A worked example: screening crystals of space group Immm that contain selenium by density

The task is to pick, from 11 crystals of space group Immm that contain selenium, a crystal whose density is 4.3 g/cm³, give or take 0.1 g/cm³. Each candidate is calculated in turn with SevenNet-l3i5, using SevenNet.

The following table gives the mean atomic mass of each candidate. These values are known before the search begins.

| candidate | mean atomic mass (u) |
|---|---|
| AlGaIn2Te3Se | 98.51 |
| Sn3PbSeS3 | 92.31 |
| Cd5Se4S | 91.00 |
| Pb3TeSe2 | 151.19 |
| Al2GaInTe3Se | 87.53 |
| Mg5Zn2Se7 | 57.51 |
| GaIn3Te3Se | 109.49 |
| Li2PdSe2 | 55.65 |
| Sr2PdSe3 | 86.43 |
| CrGe2Se3 | 72.36 |
| Pb5Se4S | 138.39 |

Among crystals of space group Immm that contain selenium, a higher mean atomic mass mostly goes together with a higher density, as earlier results show. This gives us a useful hint for choosing the next candidate.

1. Our first choice is AlGaIn2Te3Se, and the calculation gives 5.9 g/cm³.
2. The result is above the target. Moving to a lower mean atomic mass leads to Li2PdSe2, whose mean atomic mass is 55.65 u. The calculation gives 4.3 g/cm³.

We can stop here: this crystal meets the target of 4.3 g/cm³.